At which shear strain between [0001] and [1-100] does the mean nearest-neighbour distance of ZrMoN2 (P3m1) reach 2.2020 Å, within 0.0010 Å? Calculations with r2SCAN in VASP 6.6.1 can answer this. Runs were possible at a fixed set of settings only. These were 0, +1.12, +2.25 and +3.38 %.

At 0 %, the calculation gives 2.2309 Å. A value that is too high at an end of the range leaves just one direction to go. So the search moves to +1.12 %. This run gives 2.2212 Å. A linear estimate puts the target at roughly +3.3 %. We try +3.38 %, the nearest setting, and get 2.2021 Å. That meets the target of 2.2020 Å, so the search is over.